# Setting the transverse strain of Ge3SnO8 (P2) through the choice of strain along [001] under uniaxial stress

Which strain along [001] under uniaxial stress gives Ge3SnO8 (P2) a transverse strain of -0.32 %, within 0.06 %? Runs with rigid-ion Morse in LAMMPS settle it. You can run the calculation at -2, -1, +1 and +2 %, but at no other setting.

The first run, at +2 %, gives -0.61 %. The current result is too low. Because a crystal that is stretched in one direction usually shrinks across it, the step goes to -1 %. It gives 0.33 %. A straight line through the last two runs reaches the target near +1.1 %. The nearest available setting is +1 %, which gives -0.31 %. The result is close enough to -0.32 %, and the search ends here.